### Looking through crystals that contain tellurium for a set value of elastic constant C12

The question: which of 14 crystals that contain tellurium has an elastic constant C12 of 115.15 GPa, within 4.00 GPa? We calculate the elastic constant C12 with SevenNet-l3i5 in SevenNet 0.13.0, one candidate at a time. We start from known values. Earlier calculations give the following volumes per atom:

| candidate | structure | volume per atom (Å³) |
|---|---|---|
| Zn4TeSe3 | P3m1 | 25.201 |
| ThAsTe | P4/nmm | 27.599 |
| ZnHgTeSe | P3m1 | 30.068 |
| CaRuTeO2 | P4/mmm | 18.264 |
| Zn3TeSeS | P3m1 | 24.450 |
| Mg6TeSe2S3 | P4/mmm | 20.379 |
| MnNiTe2 | R-3m | 19.774 |
| In3AgP2Te2 | P-4m2 | 30.515 |
| ZnHgTeSe | R3m | 30.043 |
| GaBiTeO6 | P312 | 13.274 |
| YBiTeSe | R3m | 30.449 |
| LiSbTeSe | P3m1 | 26.195 |
| Ba2CoNiTe4 | P4mm | 29.483 |
| MgMn2Te3 | P-3m1 | 25.198 |

For crystals that contain tellurium, earlier results suggest a simple rule: a larger volume per atom mostly means a lower elastic constant C12. We follow it here.

Our first calculation, for LiSbTeSe, gives 24.15 GPa. That is too low, so next we take a crystal with a smaller volume per atom: GaBiTeO6, whose volume per atom is 13.274 Å³. It gives 113.06 GPa. This crystal meets the target, and we stop after two runs.